Using HSE06@PBE in GPAW 26.7.0, we calculate the ionisation energy of 13 single layers one by one until one reaches 5.30 eV within 0.09 eV. The structures used here had been relaxed with rev-vdW-DF2. Known band gap of the candidates, from earlier calculations:

```
candidate    band gap (eV)
MoSnO5               4.277
GeSiO3               5.505
InB2N3               4.331
Ge2PBr               1.729
PtSnSe2S2            1.445
Sn2TeSe              0.995
Ge2Bi3SbTe8          1.336
PdSeO3               2.578
Ag2ReCl6             2.513
Si3H                 1.510
WSe2                 2.205
PtS2                 2.658
GeSn3O4              3.760
```

Earlier results show that for single layers the band gap and the ionisation energy mostly rise together: a larger band gap, a higher ionisation energy. The choice follows this rule. Run 1, GeSn3O4: 6.11 eV. This is too high, so next is a crystal with a smaller band gap: PdSeO3, with 2.578 eV. It gives 6.33 eV. The result for PdSeO3 moved away from the target, against the rule of thumb, so band gap is not all that counts. The search continues. Since the value is too high, we pick PtSnSe2S2, whose band gap is smaller at 1.445 eV. The result is 5.96 eV. Above target. The next candidate, Sn2TeSe, has a smaller band gap of 0.995 eV and gives 4.30 eV. The last two results, joined by a straight line, point to a band gap near 1.266 eV. Among those left, Ge2Bi3SbTe8 at 1.336 eV is closest, and it gives 5.31 eV. The target of 5.30 eV is met, and the search ends with this crystal.